Using PET-MAD-S 1.6 in UPET 0.3.1, runs on GaSb (zinc blende) are made at several values of share of Sb replaced by As until the lattice parameter a comes to 5.8991 Å, within 0.0200 Å. No settings other than 0, 25, 50, 75 and 100 % could be computed in this series.

A first calculation was made at 25 %. It gave 6.0228 Å. As the value is too high and the direction is not yet known, a second point was calculated at 0 %. The result was 6.1381 Å.

A straight line through the last two runs reaches the target at about 52 %. The nearest available setting, 50 %, gave 5.9081 Å. The target is thus met within the tolerance, and the search concludes.